Which of 9 crystals of four elements has a transverse speed of sound of 3.569 km/s, within 0.070 km/s? To answer this, the transverse speed of sound is computed with MACE-MPA-0+D3(BJ), using MACE, for one candidate at a time.

The mean atomic mass of each candidate is already known and is listed in the table below.

| candidate | structure | mean atomic mass (u) |
|---|---|---|
| MgZn3Cd2O6 | Cm | 45.1 |
| Li2NbVO6 | R-3 | 25.4 |
| ZrTiNi2Ge2 | P-4m2 | 67.0 |
| Ba5CaSb2N2 | I4/mmm | 99.8 |
| KScHf2O6 | Amm2 | 53.7 |
| Cd4Te2SeS | Cm | 102.0 |
| InAgPt3O8 | R3m | 72.0 |
| AlGaIn3As5 | R3m | 81.6 |
| ScTaPb2O6 | P2_1/c | 73.6 |

Earlier results for crystals of four elements show that those with a higher mean atomic mass mostly have a lower transverse speed of sound. This guides the choice of candidates.

The search begins with Cd4Te2SeS, and the calculation gives 1.494 km/s. Since the result is below the target, a crystal with a lower mean atomic mass is chosen next. This is MgZn3Cd2O6, whose mean atomic mass is 45.1 u, and its result is 2.245 km/s. The result lies below the target, so the search turns to Li2NbVO6, whose mean atomic mass of 25.4 u is lower. Its calculated value is 4.619 km/s. The interval from 25.4 u to 45.1 u is where, according to the results and the guiding rule, the mean atomic mass of the wanted crystal should lie. None of the candidates not yet computed falls inside it, and the search therefore ended without a result. Its closest approach was Li2NbVO6, at 4.619 km/s.